Using HSE06@PBE in GPAW 26.7.0, I searched for the number of layers at which the band gap of GaInSe2 (P-3m1) equals 1.45 eV, within a tolerance of 0.06 eV. The crystal structures had been relaxed beforehand with PBE+D3(BJ). Only the settings 1, 2, 3 and 4 layers can be run, and no values in between.

I began at 4 layers, which gave 1.25 eV. 2 layers was tried next, because the first run, made at the end of the range of settings, gave a value that was too low and left candidates on one side only. It gave 1.68 eV. The target therefore lies between the results at 2 layers and 4 layers, so the next run was at 3 layers, between the two. It gave 1.43 eV. With this result the target is met within the tolerance, after three runs.